## Search over biaxial strain in the (0001) plane for the target band gap of ZnSiN2 (P3m1)

At which biaxial strain in the (0001) plane does the band gap of ZnSiN2 (P3m1) reach 2.074 eV, within 0.020 eV? We answer this with B3LYP calculations in VASP 6.6.1. A relaxation with PBE precedes these calculations and supplies the crystal structures. We can run calculations only at -1.2, 0, +1.2 and +2.4 %.

The first run, at 0 %, gives 2.344 eV.

The value lies above the target. A single run gives no direction, so we try +2.4 % next and obtain 2.075 eV.

With the result inside the tolerance around the target of 2.074 eV, the search finishes after two runs.